A chosen volume per atom for Be3B2O6 (P4_2/mnm), reached by varying the strain along [100] under uniaxial stress

We look for the strain along [100] under uniaxial stress that brings the volume per atom of Be3B2O6 (P4_2/mnm) to 6.87 Å³ (tolerance 0.01 Å³), calculating with PET-OMat-S+D3(BJ) in UPET 0.3.1. The choice is limited to -3, -2, -1 and 0 %. Settings in between can't be run.

The search begins at 0 %, with a result of 6.95 Å³. The value so far is too high. Since stretching a crystal usually gives it more volume, the next setting to try is −2 %. It gives 6.90 Å³. Going by a straight line through the last two results, the target should be near −3.2 %. At −3 %, the nearest setting, we get 6.86 Å³. Good enough. The search is finished.

All runs described above, in the order they were made:

\begin{tabular}{lr}
\hline
strain (\%) & volume per atom (Å³) \\
\hline
0 & 6.95 \\
-2 & 6.90 \\
-3 & 6.86 \\
\hline
\end{tabular}